**Finding the biaxial strain in the (100) plane that gives TaW3Si3Ge (Pmm2) a wanted mean nearest-neighbour distance**

Using PBEsol in VASP, the mean nearest-neighbour distance of TaW3Si3Ge (Pmm2) is calculated at several values of the biaxial strain in the (100) plane until it comes to 2.599 Å, within 0.001 Å. The available settings are -2.4, -1.6, -0.8 and 0 %. Runs at other values are not possible.

We start at 0 % and obtain 2.609 Å. So far the result is too high. From physics we know that stretching a crystal usually moves its atoms apart. Following that, the next run is at −0.8 %, which gives 2.599 Å. With this, the target 2.599 Å is met within the tolerance. The search is complete.